**Which of the crystals of the NiAs type has the wanted lattice parameter c**

The task is to find, among 16 crystals of the NiAs type, one with a lattice parameter c of 5.59 Å within 0.10 Å. Each candidate is calculated in turn with PBE+D3(BJ) in VASP 6.6.1.

Each candidate's mean atomic mass is listed here:

| candidate | mean atomic mass (u) |
|---|---|
| GaSe | 74.3 |
| LuTe | 151.3 |
| CdTe | 120.0 |
| HgS | 116.3 |
| CdSe | 95.7 |
| PtTe | 161.3 |
| ZnS | 48.7 |
| MoN | 55.0 |
| LuS | 103.5 |
| InSe | 96.9 |
| InS | 73.4 |
| InAs | 94.9 |
| HgSe | 139.8 |
| SiC | 20.0 |
| CuSe | 71.3 |
| BiSe | 144.0 |

Since earlier results for crystals of the NiAs type mostly pair a higher mean atomic mass with a larger lattice parameter c, this trend directs the search.

For CdTe, the first candidate, the calculation gives 7.06 Å. Too high. Next is MoN, chosen for its lower mean atomic mass of 55.0 u, and it gives 5.66 Å. Since this result meets the target within the tolerance, this crystal is the answer.